# Matching a wanted electron affinity among films that contain magnesium

Which of 11 films that contain magnesium has an electron affinity of 1.837 eV, within 0.100 eV? To answer this, the candidates are calculated one at a time with PBEsol in ABINIT. For each candidate, the band gap is already known from earlier calculations. The following table gives these values.

| candidate | crystal structure | film | band gap (eV) |
|---|---|---|---|
| Mg2Ge(111) | antifluorite | 18.4 Å | 0.316 |
| Sr2MgH5I(10-10) | – | 9 Å, I at the surface | 1.829 |
| Sr2MgH5Br(10-10) | – | 9 Å, Br at the surface | 2.022 |
| Ca2MgO3(001) | – | 14 Å, Mg at the surface | 2.879 |
| Mg2Zn5Cd3O10(11-20) | – | 8 Å, Mg at the surface | 1.136 |
| Mg3Te2Se(110) | – | 12 Å, Se at the surface | 0.607 |
| Mg3Te2S(110) | – | 12 Å, S at the surface | 0.560 |
| Sr2MgH6(10-10) | – | 9 Å, H at the surface | 1.542 |
| Sr2MgH5Cl(10-10) | – | 9 Å, Cl at the surface | 2.120 |
| MgTe(110) | – | 12 Å, Te at the surface | 0.529 |
| MgTiAu2Ge2(11-20) | R3m | 4.3 Å | 0.227 |

Among films that contain magnesium, the band gap and the electron affinity mostly move in opposite directions. So a larger band gap points to a smaller electron affinity. This guides the next choice.

The first calculation is for Mg2Zn5Cd3O10(11-20). Its electron affinity is 4.500 eV.

The result is too high. The next candidate is Sr2MgH5Cl(10-10), with a larger band gap of 2.120 eV. It gives 1.868 eV.

This crystal fits. Two runs were made in all.